Question: at which strain along [001] under uniaxial stress does the density of As (Cmce) reach 5.782 g/cm³, within 0.008 g/cm³? Answered with PBE+D3(BJ) calculations in VASP. Calculations can be done at -1.5, 0, +1.5 and +3 % only.

Run 1 at +1.5 % yields 5.675 g/cm³. So far the result is too low. Because stretching a crystal usually lowers its density, the search moves to 0 %. The result there is 5.727 g/cm³. Drawing a straight line through the last two results gives about -1.6 %. -1.5 % is the nearest setting and yields 5.782 g/cm³. This meets the target within the tolerance, and no further runs are needed.